Finding the pressure that gives H10C14SNO (P2_1/c) a chosen minimum optical phonon frequency

We seek the pressure at which H10C14SNO (P2_1/c) has a minimum optical phonon frequency of 40.43 cm⁻¹, to within 0.50 cm⁻¹, and we use r2SCAN+D3(BJ) in the unnamed code to find it. The setting must come from the list 0, 0.5, 1, 1.5 and 2 GPa, as these are the only values at which a run is possible.

We begin at 0 GPa and obtain 30.04 cm⁻¹. With the first run at the outermost setting and its value too low, all remaining settings lie on a single side. The calculation therefore continues with 1 GPa, which yields 35.25 cm⁻¹. The last two runs, joined by a straight line, point to roughly 1.99 GPa. We choose 2 GPa, the nearest available setting, and find 40.50 cm⁻¹. Here the result reaches the target of 40.43 cm⁻¹ within the tolerance, and the search ends.